### Ta2NbN3 (Cm): lattice parameter c as a function of share of N replaced by C

This entry seeks the share of N replaced by C at which Ta2NbN3 (Cm) has a lattice parameter c of 5.829 Å. A deviation of 0.001 Å is accepted. The runs use PBEsol in Quantum ESPRESSO. Each run must use one of the settings 0, 5.56, 11.11 and 16.67 %.

At 11.11 % the result is 5.836 Å. This is too high. One run does not show which way to go. A second run at 16.67 % gives 5.840 Å. A linear estimate from the last two runs puts the target near 1.4 %. The run is made at 0 %, the closest setting. The result is 5.824 Å. Drawing a straight line through the last two results gives about 5.2 %. The closest setting available is 5.56 %. It yields 5.830 Å. The tolerance is met. The search is complete after four runs.